## Screening crystals that contain gallium by minimum direct gap

Target: a minimum direct gap of 1.06 eV, within 0.09 eV. The candidates are 9 crystals that contain gallium. We run HSE06@PBE calculations in GPAW, one crystal after another. The geometries come from an earlier relaxation with r2SCAN.

The mean atomic mass is already known for every candidate. It is listed below.

| candidate | structure | mean atomic mass (u) |
|---|---|---|
| AlGa2InP4 | Cm | 50.6 |
| Al4Ga2Sb5As | Cm | 77.6 |
| YGaN2 | P3m1 | 46.7 |
| AlGa5N6 | R3 | 38.3 |
| AlGa3InAs4P | Cm | 68.2 |
| LuAlGa2O6 | R3 | 43.7 |
| SrGa2Te4 | Cccm | 105.4 |
| Ga5As2P3 | C2 | 59.1 |
| Al5GaSb2P4 | Cm | 47.7 |

The choice is guided by earlier results for crystals that contain gallium. They show that a higher mean atomic mass mostly comes with a smaller minimum direct gap.

Candidate 1 is Al5GaSb2P4. It gives 1.31 eV.

This is too high. So we pick a crystal with a higher mean atomic mass: AlGa2InP4, at 50.6 u. It gives 1.91 eV.

The rule of thumb fails for AlGa2InP4. Its result moved away from the target, so the mean atomic mass is not the whole story. Since the value is too high, we look for a higher mean atomic mass. AlGa3InAs4P has 68.2 u. It gives 1.27 eV.

Drawing a straight line through the last two results gives a mean atomic mass of about 74.0 u. We pick Al4Ga2Sb5As, whose mean atomic mass of 77.6 u is closest. It gives 1.07 eV.

This crystal meets the target of 1.06 eV within the tolerance. We stop here, after four runs.